Which biaxial strain in the (11-20) plane yields the wanted strain normal to the plane for Nb5N6 (P6_3/mcm)

At what biaxial strain in the (11-20) plane does Nb5N6 (P6_3/mcm) have a strain normal to the plane of -1.3 %, within 0.1 %? PBEsol runs in VASP are used to find out. Runs are possible only at -2, -1, +1 and +2 %.

At +1 %, the first result is -0.7 %.

Current value: too high. It is known that a crystal that is stretched in a plane usually gets thinner across it. Accordingly, +2 % comes next and gives -1.3 %.

That is within the tolerance of the target, so the search ends.